Calculations with PBE+rVV10L in VASP are used to find the biaxial strain in the (001) plane that gives Hf2Au (I4/mmm) a density of 14.93 g/cm³, with a tolerance of 0.01 g/cm³. Runs are available at 0, +0.8, +1.6 and +2.4 % and at no intermediate or further settings.

Starting at 0 %, the calculated value is 15.09 g/cm³. So far the result is too high. From physics, stretching a crystal usually lowers its density. Accordingly, +0.8 % was run next, and it gave 15.01 g/cm³. From the last two runs, a linear estimate gives roughly +1.60 %. The next run is therefore at +1.6 %, the nearest possible setting, and gives 14.93 g/cm³. This is sufficiently close to the target of 14.93 g/cm³, so the search ends after three runs.